To determine the biaxial strain in its plane at which HfSe2 (single layer) attains an ionisation energy of 6.16 eV, within 0.02 eV, a series of HSE06 calculations was carried out in VASP 6.6.1. All calculations start from geometries that had been relaxed with PBEsol. Only the settings 0, +1, +2 and +4 % can be examined, as the runs are restricted to these values.

Starting at +4 %, the calculation gives 6.36 eV. With the first run placed at one end of the range of settings and its result too high, the remaining candidates all lay on one side, and the following run, at +1 %, gave 6.07 eV. A linear estimate based on the two most recent runs places the target near +1.9 %, so the next calculation is made at +2 %, the closest available setting. It yields 6.17 eV. This is close enough to the target of 6.16 eV, and the search ended after three runs.